For K2PtBr6 (P4/mnc), which biaxial strain in the (001) plane gives a density of 4.603 g/cm³, to within 0.006 g/cm³? Calculations with PBEsol, run in VASP 6.6.1, will tell us. Calculations can only be run at the following settings: 0, +0.75, +1.5 and +2.25 %.

At +2.25 %, the first calculation gives 4.592 g/cm³. The current value is too low, and stretching a crystal usually lowers its density. This points towards +0.75 %, where the result is 4.651 g/cm³. Between +0.75 % and +2.25 % lies the target, so we run at +1.5 % and get 4.620 g/cm³. The search ends without a match. Settings +1.5 % and +2.25 % are neighbours and their results lie on either side of 4.603 g/cm³, but both miss the tolerance. Of the two, +2.25 % comes closest with 4.592 g/cm³. Joining the two results with a straight line gives an estimate of about +1.96 % for the target.